Which biaxial strain in the (0001) plane brings the mean nearest-neighbour distance of SiC (wurtzite) to 1.901 Å, give or take 0.002 Å? The calculations below, done with PBEsol in VASP, settle it. As for the grid, it covers -1.5, -0.75, 0, +0.75 and +1.5 % and nothing in between, since no other settings could be run.

The first run, at 0 %, gives 1.884 Å. Here the physics helps: stretching a crystal usually moves its atoms apart. With the current value too low, the search moves to +0.75 %, giving 1.895 Å. Based on a straight line through the previous two runs, about +1.16 % should do it. Running at +1.5 %, the nearest option, gives 1.902 Å. Close enough: the result is within tolerance, and three runs were needed in total.